Screening of crystals of space group P-3m1 for a chosen band gap

Among 13 crystals of space group P-3m1, we search for one with a band gap of 4.6 eV within 0.2 eV. Candidates are computed one by one using LDA in GPAW 26.7.0 with local orbitals. Geometry relaxation had been carried out with r2SCAN+D3(BJ) before these calculations. Known values of mean atomic mass for all candidates are given in the following table.

\begin{tabular}{lr}
\hline
candidate & mean atomic mass (u) \\
\hline
Pt2SeS3 & 94 \\
In2SeS & 85 \\
ZrHf4Se10 & 106 \\
ZrSeS & 67 \\
BeSe & 44 \\
BeTe & 68 \\
MoSeS & 69 \\
Pt3SnS8 & 80 \\
PtSn3S8 & 67 \\
BeS & 21 \\
HfPtS4 & 84 \\
MgH2O2 & 12 \\
TaMoS4 & 68 \\
\hline
\end{tabular}

Earlier results for crystals of space group P-3m1 indicate that those with a higher mean atomic mass mostly have a smaller band gap, which is used to guide the search.

Starting with MoSeS yields 0.6 eV. Since the value is too low, MgH2O2 is tried next, having a lower mean atomic mass of 12 u. It yields 4.5 eV. This crystal is the one sought, and the search ends after two runs.